For MgGe2PbN4 (Cm), we search for the pressure that gives a minimum direct gap of 1.43 eV within 0.01 eV. The calculations use PBE in GPAW 26.7.0. Only the settings 0, 2, 4 and 8 GPa are open to calculation.

The first run, at 4 GPa, gives 1.37 eV. The value is too low. With only one run we cannot tell the direction, so we try 2 GPa as well and obtain 1.40 eV. Drawing a straight line through the last two results, we expect the target at about 0.0 GPa. The nearest setting, 0 GPa, yields 1.43 eV. With this value inside the tolerance, no further run is needed.